**Tuning of ZnHgSeS (P3m1) toward a target ionisation energy by means of the thickness of a film with (11-20) faces**

Runs at different values of the thickness of a film with (11-20) faces were performed with PBEsol in CP2K in order to bring the ionisation energy of ZnHgSeS (P3m1) to 5.394 eV, within 0.020 eV. Only the settings 4, 6.1, 8.1 and 10.1 Å could be sampled in the runs.

The first calculation, at 6.1 Å, gives 5.719 eV. The result exceeds the target. The direction of change cannot be inferred from one run alone, so a second run is made at 10.1 Å. It gives 5.399 eV. The target value, 5.394 eV, is thus reached within the tolerance, and the search was stopped.